The aim here is to identify, among 13 crystals of three elements, a crystal whose longitudinal speed of sound equals 9.3 km/s within 0.2 km/s. Candidates are calculated one after another with BEEF-vdW in VASP 6.6.1.

The mean atomic mass of each candidate, already known, is listed in the following table.

| candidate | structure | mean atomic mass (u) |
|---|---|---|
| RuSiO4 | Cmmm | 32 |
| HfSiS4 | I4_1/amd | 56 |
| RuGeO4 | Cmmm | 40 |
| LuGaO3 | cubic perovskite | 59 |
| Pb2SeS3 | Fmm2 | 98 |
| TiNbAl2 | P4/mmm | 49 |
| TaSi3Ge4 | P-43m | 69 |
| AlCuTe2 | I-42d | 86 |
| Y2Sc2O | P4/mmm | 57 |
| Pt4Se3S | Pm-3m | 131 |
| TlCuS2 | P-4m2 | 83 |
| NaBeBi | P6_3/mmc | 80 |
| Ti3CrN4 | Pm-3m | 31 |

Among crystals of three elements, a higher mean atomic mass has in earlier results mostly gone together with a lower longitudinal speed of sound. The search draws on this tendency.

For TiNbAl2, the first candidate, the calculation yields 6.7 km/s.

To raise the result, the search moves to a lower mean atomic mass, selecting Ti3CrN4 (31 u). The value obtained is 9.4 km/s.

This crystal is therefore the one sought, and the search ends.